# Picking from cadmium-doped crystals that contain nickel by change in volume per atom

Which of these 8 cadmium-doped crystals that contain nickel reaches a change in volume per atom of 2.7 % within 0.1 %? Running them in turn with MACE-MPA-0 in MACE. Distance to the site's neighbours of the candidates, from earlier calculations:

| candidate | crystal structure | defect | mean distance to neighbours (Å) |
|---|---|---|---|
| CaMgNi4 | F-43m | Cd-doped, cell of 24 atoms | 2.952 |
| Y2ZnNiO6 | R-3 | Cd-doped, cell of 40 atoms | 2.279 |
| In2Ni3S2 | R-3m | Cd-doped, cell of 28 atoms | 2.824 |
| Al3NiPtRh | P4mm | Cd-doped, cell of 24 atoms | 2.865 |
| Al3Ni | Cmmm | Cd-doped, cell of 32 atoms | 2.782 |
| MgNiH2 | P4/mmm | Cd-doped, +1% biaxial strain in the (001) plane, cell of 32 atoms | 2.598 |
| Ni | fcc | Cd-doped, cell of 27 atoms | 2.574 |
| AlNi | CsCl type | Cd-doped, cell of 32 atoms | 2.657 |

We pick using a trend seen before in cadmium-doped crystals that contain nickel. Those with a larger distance to the site's neighbours mostly have a smaller change in volume per atom. The trend is not assumed beyond cadmium-doped crystals that contain nickel.

Began with Cd-doped In2Ni3S2, which gives 0.0 %. This is below the target, so a crystal with a smaller distance to the site's neighbours is next: Cd-doped Ni, with 2.574 Å. It gives 2.7 %. This crystal is the one we wanted. Search done after two runs.